Question: which of 12 crystals of space group Pm has a Young's modulus of 134.19 GPa, within 4.00 GPa? We calculate the Young's modulus one candidate at a time, using PBEsol in GPAW 26.7.0. Earlier calculations give the mean nearest-neighbour distance of each candidate. The table below lists them.

| candidate | mean nearest-neighbour distance (Å) |
|---|---|
| Si10GeSn | 2.3751 |
| CsSrBr2Cl | 3.0406 |
| GeSnS2 | 2.4979 |
| Si2GeSnO8 | 1.8398 |
| Al4SbAs2P | 2.4477 |
| Zn4TeSe2S | 2.4022 |
| Al8As5P3 | 2.4085 |
| MgZnCd2Se4 | 2.5197 |
| Cd3HgTe3S | 2.6633 |
| Zn2Cd2Se3S | 2.4326 |
| Ag6AsPSe8 | 2.4104 |
| AlGaIn2SeS3 | 2.4453 |

For crystals of space group Pm, earlier results link mean nearest-neighbour distance and Young's modulus. As the mean nearest-neighbour distance rises, the Young's modulus usually falls. The choice follows that link. The search begins with MgZnCd2Se4, which gives 46.59 GPa. Since the value is too low, we look for a smaller mean nearest-neighbour distance. Zn4TeSe2S has 2.4022 Å. It gives 72.76 GPa. The result is below the target. The next candidate should have a smaller mean nearest-neighbour distance. We take Si10GeSn, whose mean nearest-neighbour distance is 2.3751 Å, and get 135.88 GPa. This crystal matches the target within the tolerance. The search is done.